The task is to pick, from 14 crystals of space group P-6, a crystal whose maximum zone-centre phonon frequency without LO shift is 524 cm⁻¹, within 20 cm⁻¹. The maximum zone-centre phonon frequency without LO shift is computed with MACE-MPA-0 in MACE, one candidate after another.

Here is the mean nearest-neighbour distance for each candidate, taken from earlier calculations:

```
candidate,mean nearest-neighbour distance (Å)
TiTaWN3,2.06
Hf3Co3SiGe2,2.52
Ta3Ru3SiGe2,2.53
Ti3Co3SiGe2,2.42
Sc2Ru2AsP,2.57
ZrWN2,2.11
TaCrWN3,2.03
HfTa2N3,2.10
Pd3Ir3Si2Ge,2.47
Ta3Pt3SiGe2,2.50
Ge3Sn3N8,1.91
CaHgGeSe3,2.65
LuYH6O6,1.18
Zr3Co3SiGe2,2.55
```

In crystals of space group P-6, the mean nearest-neighbour distance and maximum zone-centre phonon frequency without LO shift have tended to move in opposite directions in earlier results: a larger mean nearest-neighbour distance mostly means a lower maximum zone-centre phonon frequency without LO shift. That guides the search.

I started with TiTaWN3, whose maximum zone-centre phonon frequency without LO shift comes out as 573 cm⁻¹.

Too high, so the next choice is HfTa2N3, whose mean nearest-neighbour distance is larger at 2.10 Å. The result is 510 cm⁻¹.

That is within tolerance, so this crystal is the answer to the search.